This section searches for the biaxial strain in the (100) plane that brings the in-plane stress of CuSnH12N2O6 (P-1) to -1.408 GPa, within 0.300 GPa. All runs use PET-OMat-S+D3(BJ) in UPET 0.3.1. The calculations are possible at -3, -1.5, +1.5 and +3 % and at no other setting.

The first run, at +1.5 %, gives 1.143 GPa.

The current value is too high, and more stretching needs more tensile stress. The next setting is therefore -1.5 %. It returns -1.553 GPa.

The search stops here, with two runs in total, because this value matches -1.408 GPa closely enough.